A search for a set density of states near the Fermi level across crystals that contain oxygen

The task is to find which of 10 crystals that contain oxygen has a density of states near the Fermi level of 0.22 states/eV per atom, within 0.03 states/eV per atom. We calculate the density of states near the Fermi level one candidate at a time with LAK in VASP 6.6.1. A prior LDA relaxation fixes the structures used here.

Each candidate's mean atomic mass is already known and appears below.

\begin{tabular}{lr}
\hline
candidate & mean atomic mass (u) \\
\hline
AlRuBi2O6 (I4/m) & 64.20 \\
VO2 (rutile) & 27.65 \\
TiWO5 (Amm2) & 44.53 \\
AlFeBi2O6 (I4/m) & 59.68 \\
Sr2NbSnO6 (P4/mmm) & 48.29 \\
AlSiGeO6 (P2) & 24.85 \\
WO2 (rutile) & 71.95 \\
Sr2LaHfO6 (Fm-3m) & 58.86 \\
VRuO4 (Cmmm) & 36.00 \\
Ba2TaFeO6 (P4/mmm) & 60.74 \\
\hline
\end{tabular}

Earlier results show a trend within crystals that contain oxygen. A higher mean atomic mass mostly comes with a lower density of states near the Fermi level, which points to the next candidate.

Starting with AlSiGeO6, we obtain 0.74 states/eV per atom. To bring the value down, we pick a crystal with a higher mean atomic mass, Sr2LaHfO6 at 58.86 u. It gives 0.60 states/eV per atom. Above target. Next comes WO2, with a higher mean atomic mass (71.95 u), and the result is 0.22 states/eV per atom. This crystal meets the target of 0.22 states/eV per atom, so the search ends after three runs.